At which biaxial strain in the (0001) plane does the density of NbWS4 (P-6m2) reach 6.07 g/cm³, within 0.02 g/cm³? PBE+D3(BJ) calculations in GPAW answer this. The entries for this crystal cover 0, +1.5, +3 and +4.5 % and no other settings.

At 0 %, the starting point, the result is 6.23 g/cm³. The current result is too high, and stretching a crystal usually lowers its density. The search therefore moves to +1.5 %. This gives 6.07 g/cm³. This satisfies the tolerance. No more settings are tried.